Finding the biaxial strain in the (001) plane at which Mn2Fe3Ni7 (Fmmm) reaches a target strain normal to the plane

To find the biaxial strain in the (001) plane that brings the strain normal to the plane of Mn2Fe3Ni7 (Fmmm) to 0.740 % (tolerance 0.070 %), we ran a series of PBEsol calculations in the unnamed plane-wave code. Only the settings -1, -0.5, +0.5 and +1 % are accessible in the present set of runs.

Our initial setting of +1 % gives -0.621 %. At this stage the result was too low. It is known that a crystal that is stretched in a plane usually gets thinner across it, so -0.5 % was chosen next, giving 0.359 %. A straight line through the last two runs reaches the target at about -1.08 %. The nearest available setting, -1 %, gives 0.736 %. The result agrees with the target of 0.740 % within the tolerance, so the search stopped here.